**Crystals that contain carbon: which one has the wanted effective electron mass**

The target is an effective electron mass of 0.464 mₑ, with a tolerance of 0.020 mₑ. There are 9 crystals that contain carbon to choose from. Each effective electron mass comes from a PBEsol calculation in VASP.

The table below lists the minimum direct gap of each candidate. These values come from earlier calculations.

\begin{tabular}{lrr}
\hline
candidate & structure & minimum direct gap (eV) \\
\hline
CuCSN & P6\_3mc & 2.295 \\
GeSnC14 & P-4m2 & 1.685 \\
Sn2CO6 & C2 & 1.645 \\
Sc3C2F & P-3m1 & 0.335 \\
Sc3C2Br & P-3m1 & 0.451 \\
SrC2 & I4/mmm & 2.263 \\
Al2CS & P-4m2 & 1.307 \\
Si5GeC6 & Cm & 1.506 \\
LaCO & C2/m & 2.879 \\
\hline
\end{tabular}

For crystals that contain carbon, earlier data link minimum direct gap and effective electron mass. A larger minimum direct gap mostly comes with a larger effective electron mass. The search follows this link. Candidate one is Sn2CO6. Its calculated effective electron mass is 0.301 mₑ. The value is too low. The next crystal, SrC2, has a larger minimum direct gap of 2.263 eV. The result is 0.463 mₑ. The result is within the tolerance of the target. This crystal is the answer, found after two runs.